**A target ionisation energy among films that contain gallium**

Which of 12 films that contain gallium has an ionisation energy of 5.004 eV, within 0.030 eV? To find out, I calculated the ionisation energy with PBE in GPAW for one candidate after another.

Earlier calculations give the band gap for all candidates. I list them below.

```
candidate          crystal structure    film  band gap (eV)
GaIn2Sb2As(11-20)               P3m1   6.7 Å          0.367
GaInSbAs(100)                   Pmm2  10.9 Å          0.441
GaAlAs2(100)                  Pmn2_1   8.1 Å          1.562
AlGa3InAs5(010)                   Cm   6.2 Å          0.451
Ga2Te3(010)                       Cc  19.3 Å          0.610
AlGaIn2Sb4(010)                   Cm   9.1 Å          0.798
LiGaAsI(11-20)                   R3m  12.4 Å          1.099
AlGaSbAs(11-20)                  R3m   6.3 Å          0.153
Al2Ga3As5(100)                  Imm2   8.1 Å          1.157
AlGaIn2As4(010)                   Cm  10.5 Å          0.876
ScGaO3(100)                     C2/m  12.7 Å          3.374
Ga2InSb2As(11-20)               P3m1   8.8 Å          0.761
```

The choice of candidates follows earlier results for films that contain gallium: there, those whose band gap is larger mostly have an ionisation energy that is higher as well.

The first candidate was Ga2Te3(010). Its ionisation energy came out as 4.895 eV. Since the result was too low, the next candidate needed a larger band gap. I chose AlGaIn2Sb4(010), with 0.798 eV, and got 4.661 eV. The result for AlGaIn2Sb4(010) moved away from the target, against the rule of thumb, so the band gap is not all that counts here. I carried on with the search regardless. To bring the value up, I turned to a crystal with a larger band gap. That was Al2Ga3As5(100), at 1.157 eV, which gave 5.135 eV. A straight line through the last two results puts the target at a band gap of about 1.058 eV. Of the candidates left, LiGaAsI(11-20) comes nearest with 1.099 eV, and it gave 5.034 eV. With this result within the tolerance, the search is over after four runs, and this is the crystal I was after.